**Finding the pressure that gives YAlN2 (P3m1) its target minimum direct gap**

At which pressure does the minimum direct gap of YAlN2 (P3m1) hit 2.598 eV, within 0.010 eV? We find out by running PBEsol calculations in CP2K 2026.2. For this study, runs are limited to 0, 1.5, 3 and 6 GPa, with nothing in between.

Starting point: 0 GPa, which gives 2.354 eV. Too low at the very first setting, which was already at the edge of the range. So the search can only continue on one side, and 1.5 GPa is the next stop. It returns 2.417 eV. The straight line through the two most recent runs hits the target around 5.8 GPa. At 6 GPa, the nearest available setting, we get 2.596 eV. The search ends here, since this is within the tolerance. Total: three runs.